At which strain along [010] under uniaxial stress does the uniaxial stress of MnCu3 (Cmmm) come to -1.081 GPa, within 0.100 GPa? We determine this with PBEsol in GPAW. Only the settings -1.5, -0.75, +0.75 and +1.5 % are open to calculation.

We start at +1.5 % and obtain 1.218 GPa.
The value so far is too high. Since more stretching needs more tensile stress, the next run moves to +0.75 %, which gives 0.602 GPa.
A straight line through the last two runs reaches the target at about -1.30 %. The nearest available setting is -1.5 %, and it gives -1.064 GPa.
With this value inside the tolerance, no further run is needed.